At which strain along [110] under uniaxial stress does the volume per atom of GdZn2 (cubic Laves) come to 18.579 Å³, within 0.010 Å³? This is determined with PBEsol in VASP. The accessible settings are limited to -1, 0, +1 and +2 %.

The calculation at 0 % comes first and gives 18.482 Å³. The current value is too low, and stretching a crystal usually gives it more volume. Accordingly, +1 % is tried next and yields 18.572 Å³. This is within tolerance of the target, and the search ends.